The question is which of 11 crystals of three elements has a maximum zone-centre phonon frequency without LO shift of 586 cm⁻¹. A tolerance of 20 cm⁻¹ is allowed. Each candidate is calculated one at a time with PBE in the unnamed code. Earlier calculations give the bulk modulus of each candidate. The table lists these values.

| candidate | structure | bulk modulus (GPa) |
|---|---|---|
| ZnCd4Te5 | Imm2 | 36.4 |
| Ni3HgO4 | Pm-3n | 179.4 |
| Nb3Cr2N5 | C2/m | 272.1 |
| MgCuP | P-62m | 94.4 |
| Al4CuIr | R-3m | 109.3 |
| Ga3In2N5 | C2 | 149.1 |
| Sc4Ti3O12 | R-3 | 182.0 |
| Si4GeSn | P3m1 | 69.9 |
| Ge3TeS2 | P-3m1 | 57.5 |
| ZrSnTe | P4/nmm | 83.1 |
| GaInN2 | P-4m2 | 143.4 |

Among crystals of three elements, a higher bulk modulus mostly goes with a higher maximum zone-centre phonon frequency without LO shift. Earlier results show this. We use it to pick the next candidate. The search begins with Sc4Ti3O12. It gives 737 cm⁻¹. The result lies above the target. So we move to a lower bulk modulus. GaInN2, with 143.4 GPa, gives 590 cm⁻¹. This crystal fits. The search is complete after two runs.